A search among films with (110) faces for a chosen ionisation energy

The task: among 12 films with (110) faces, find one with an ionisation energy of 5.295 eV, within 0.100 eV. Each candidate is calculated in turn with HSE06@PBE in GPAW 26.7.0. Before these calculations, the crystal structures had been relaxed with another method, PBEsol. Below is the band gap of each candidate, taken from earlier calculations.

```
candidate    crystal structure                     film  band gap (eV)
GeSe2(110)               I-42d                   10.2 Å            2.3
AlN(110)                     –  11 Å, Al at the surface            3.9
SnO2(110)             I4_1/amd                    5.7 Å            3.6
GaAs(110)          zinc blende                    6.0 Å            0.8
MgSiN2(110)              I-42d                   11.4 Å            4.0
Cd2SeS(110)                  –    9 Å, S at the surface            2.2
Sn2IF3(110)               Cmcm                    8.1 Å            3.5
CdTe(110)          zinc blende                   11.5 Å            2.0
In2AsP(110)              I-42d                    8.4 Å            1.6
SnSiO4(110)             C222_1                    5.1 Å            4.4
SiGe(110)          zinc blende          7.8 Å, H-capped            1.9
HfO2(110)             I4_1/amd                    5.6 Å            5.5
```

Earlier results for films with (110) faces show a trend. Those with a larger band gap mostly have a higher ionisation energy. This guides the choice.

The first candidate is SnSiO4(110). Its ionisation energy comes out at 9.563 eV.

Too high. We move to a smaller band gap and pick GaAs(110) (0.8 eV). The result is 5.338 eV.

It meets the tolerance. This crystal is the answer, found after two runs.